# Tuning the Grüneisen parameter of AlOs (CsCl type) by share of Os replaced by Co

This section determines the share of Os replaced by Co for which AlOs (CsCl type) has a Grüneisen parameter of 1.67, with a tolerance of 0.02. The calculations were done with VASP at the PBEsol level. Settings other than 0, 25, 50, 75 and 100 % cannot be run.

A first calculation at 25 % yields 1.87. As the value is too high and one run gives no direction, a second calculation is performed at 75 %, with the result 1.71. Direction correct, step insufficient. The next run at 100 % gives 1.67. The result is within the tolerance, so no further runs are needed. Total: three runs.

The following table lists all runs in chronological order.

| share replaced (%) | Grüneisen parameter at 300 K |
|---|---|
| 25 | 1.87 |
| 75 | 1.71 |
| 100 | 1.67 |